**Searching crystals of space group Pmm2 that contain zinc for a chosen mean nearest-neighbour distance**

Out of 10 crystals of space group Pmm2 that contain zinc, one with a mean nearest-neighbour distance of 2.78 Å is sought, within 0.02 Å. Each candidate is calculated in turn with WC in SIESTA.

The candidates and their known mean atomic masses are as follows.

| candidate | mean atomic mass (u) |
|---|---|
| Ca2Zn2S3O | 40.4 |
| Zn3BiP | 87.2 |
| MgZnTeSe | 74.1 |
| Mg2Zn2Te3Se | 80.1 |
| ZnPbSeS | 95.9 |
| Lu2Zn3In3 | 111.3 |
| Zn2Cd2Te3Se | 102.2 |
| CaZnSO | 38.4 |
| Zn4TeSe2S | 72.4 |
| Ca2Zn2SO3 | 36.4 |

Among crystals of space group Pmm2 that contain zinc, a higher mean atomic mass mostly goes with a larger mean nearest-neighbour distance, according to earlier results. The search uses this as a guide.

Zn3BiP is calculated first. The result is 2.51 Å. That is too low, so the next candidate has a higher mean atomic mass: Lu2Zn3In3, with 111.3 u. It gives 2.86 Å. By a linear estimate from the last two results, the target lies near a mean atomic mass of 105.8 u. The closest candidate left is Zn2Cd2Te3Se (102.2 u). It gives 2.62 Å. The search ends without a match. Based on the results so far and the rule that guided the search, the wanted crystal should have a mean atomic mass between 102.2 u and 111.3 u. None of the untried candidates falls in that range. The closest result was that of Lu2Zn3In3, at 2.86 Å.